Selecting among crystals of space group P4/mmm that contain nitrogen by minimum direct gap

Among 8 crystals of space group P4/mmm that contain nitrogen, one is sought whose minimum direct gap is 4.2 eV, within 0.1 eV. Each candidate is calculated in turn, using r2SCAN in GPAW 26.7.0.

The following table collects known values. It lists the mean nearest-neighbour distance of each candidate, as found in earlier calculations.

<table>
<tr><th>candidate</th><th>mean nearest-neighbour distance (Å)</th></tr>
<tr><td>Al5InN6</td><td>1.992</td></tr>
<tr><td>NaN3</td><td>1.547</td></tr>
<tr><td>CsN3</td><td>1.704</td></tr>
<tr><td>TaPbNO2</td><td>2.185</td></tr>
<tr><td>YSc5N6</td><td>2.226</td></tr>
<tr><td>Sc5InN6</td><td>2.238</td></tr>
<tr><td>BaTaNO2</td><td>2.224</td></tr>
<tr><td>ScAlN2</td><td>2.155</td></tr>
</table>

Among crystals of space group P4/mmm that contain nitrogen, the mean nearest-neighbour distance and the minimum direct gap mostly move in opposite directions. So a larger mean nearest-neighbour distance points to a smaller minimum direct gap. This guides the next choice.

First, BaTaNO2 is calculated. The result is 0.7 eV. This lies below the target. A crystal with a smaller mean nearest-neighbour distance is tried next: CsN3, at 1.704 Å. The result is 4.4 eV. Since this is too high, Al5InN6 is chosen next. Its mean nearest-neighbour distance, 1.992 Å, is larger. It gives 4.2 eV. The value is close enough to 4.2 eV. This crystal is therefore the answer.